Searching over biaxial strain in the (0001) plane for a target mean nearest-neighbour distance in LuGa2InO6 (R3)

Using PET-MAD-S 1.6 in UPET, I searched for the biaxial strain in the (0001) plane that brings the mean nearest-neighbour distance of LuGa2InO6 (R3) to 1.976 Å, within 0.002 Å. Runs can be done at -1.6, -0.8, 0, +0.8 and +1.6 % and at no other setting.

At 0 %, the first run gave 1.990 Å. At this point the result was too high. It is known that stretching a crystal usually moves its atoms apart, and that told me which side to search on. The next setting was -0.8 %, with a result of 1.982 Å.

The last two runs put the target at about -1.40 % on a straight line. At -1.6 %, the nearest available setting, I got 1.975 Å. Since this lies within the tolerance, no further runs were needed. The search took three runs in total.